Here we search for the thickness of a hydrogen-capped film with (11-20) faces that brings the ionisation energy of Si (P6_3/mmc) to 5.04 eV within 0.03 eV, using PW91 in SIESTA. We can only run the calculation at the following settings: 5.7, 7.6, 9.5 and 11.4 Å.

At 5.7 Å, the starting point, the result is 5.33 eV.

With the first run at one end of the range giving too high a value, the search can only continue toward the other end. The next step is 9.5 Å, which yields 4.89 eV.

The runs at 5.7 Å and 9.5 Å enclose the target. The next one, at 7.6 Å, gives 5.04 eV.

With this, we are within the tolerance of the target, and no further runs are needed.